Which pressure gives AgAuPdBi (R-3m) the wanted mean nearest-neighbour distance

For AgAuPdBi (R-3m), the pressure is varied until the mean nearest-neighbour distance reaches 2.94 Å, within 0.01 Å. Each value comes from PBE in the unnamed code. The calculations can be run at 0, 5, 10 and 20 GPa and at no other settings.

At 5 GPa, the calculation gives 2.89 Å.

Pressure usually brings the atoms closer together. With the value so far too low, the search continues at 0 GPa, which yields 2.93 Å. The result lies within the tolerance, and the search ends after two runs.